Matching a set mean nearest-neighbour distance within crystals that contain boron

The aim is to find, among 10 crystals that contain boron, one with a mean nearest-neighbour distance of 1.84 Å, within 0.02 Å. Candidates are calculated one by one with PBE in VASP 6.6.1. For all candidates, the mean atomic mass is known beforehand:

```
candidate        mean atomic mass (u)
CrB4 (Pnnm)                     19.05
Sc3PbB (Pm-3m)                  70.58
BNO4 (P3_121)                   14.80
Al2In2BN5 (R3m)                 36.44
CrMoB8 (C2/m)                   23.44
CrB (I4_1/amd)                  31.40
LaNiBN (P4/nmm)                 55.60
CaPbB4C4 (I422)                 33.86
Sc2AlBN4 (Cm)                   22.97
CaSnB2O6 (R-3)                  27.64
```

Trend from earlier results, limited to crystals that contain boron: higher mean atomic mass, mostly larger mean nearest-neighbour distance. Candidates are picked accordingly. Run 1 is CrB. Its mean nearest-neighbour distance is 1.97 Å. This is too high, so the next candidate has a lower mean atomic mass: CrMoB8, with 23.44 u. It gives 1.83 Å. This is the crystal that was looked for, after two runs.